The question is which of 12 crystals of space group Imm2 that contain nitrogen reaches a longitudinal speed of sound of 4.91 km/s, within 0.10 km/s. Each candidate is calculated in turn, with MACE-MPA-0 in MACE.

Known mean atomic mass of the candidates:

| candidate | mean atomic mass (u) |
|---|---|
| Nb2V2CN3 | 42.72 |
| Hf3MoN2 | 109.91 |
| B3PN2 | 15.24 |
| Hf2Nb3C2N3 | 70.17 |
| TiMo3N2 | 60.62 |
| Zr3MoN2 | 66.27 |
| NbMoN2 | 54.22 |
| Ti2NbCN2 | 38.11 |
| Ta2NbN3 | 82.80 |
| Ti3MoN2 | 44.59 |
| TaVN2 | 64.98 |
| Zr2VCN2 | 45.57 |

For crystals of space group Imm2 that contain nitrogen, earlier results link mean atomic mass and longitudinal speed of sound. A higher mean atomic mass mostly comes with a lower longitudinal speed of sound. The choice below follows this.

First candidate: Ti2NbCN2. Its longitudinal speed of sound comes out at 8.88 km/s. The last result is too high, so the search moves to a higher mean atomic mass. Hf3MoN2 (109.91 u) gives 4.91 km/s. The result is within the tolerance. This crystal is the answer. The search took two runs.